**Crystals that contain hafnium screened by minimum direct gap**

The aim is to find, among 8 crystals that contain hafnium, one with a minimum direct gap of 2.94 eV, within 0.10 eV. Candidates are calculated one after another with LDA in GPAW. The formation energy of each candidate is known from earlier calculations:

| candidate | formation energy (eV/atom) |
|---|---|
| K2HfWF12 (Cmmm) | -3.2704 |
| Y4ZrHfSi2O14 (Cm) | -3.6615 |
| HfO2 (I4_1/amd) | -3.8319 |
| HfSnS3 (Pnma) | -1.2537 |
| Sr2HfTiO6 (I4/m) | -3.6201 |
| BaCaHf2O6 (Amm2) | -3.6432 |
| HfPtSi (half-Heusler) | -1.0388 |
| SrHfO3 (I4/mcm) | -3.7207 |

The search relies on a trend seen in earlier results for crystals that contain hafnium. Those with a higher formation energy mostly have a smaller minimum direct gap.

For a start, K2HfWF12 is taken. Its minimum direct gap is 2.32 eV. The result is below the target. A crystal with a lower formation energy is next, HfO2 at -3.8319 eV/atom, and it gives 4.58 eV. A straight line through the last two results reaches the target at a formation energy near -3.4244 eV/atom. Next is Sr2HfTiO6, closest at -3.6201 eV/atom, which gives 2.82 eV. By a linear estimate from the last two results, the target lies near a formation energy of -3.6345 eV/atom. The closest candidate left is BaCaHf2O6 (-3.6432 eV/atom). It gives 3.92 eV. Given the rule of the search and the results of four runs, the wanted formation energy should be between -3.6432 eV/atom and -3.6201 eV/atom. No candidate that has not yet been tried has a value in that span, so the search ends without a match. The best result was 2.82 eV, for Sr2HfTiO6.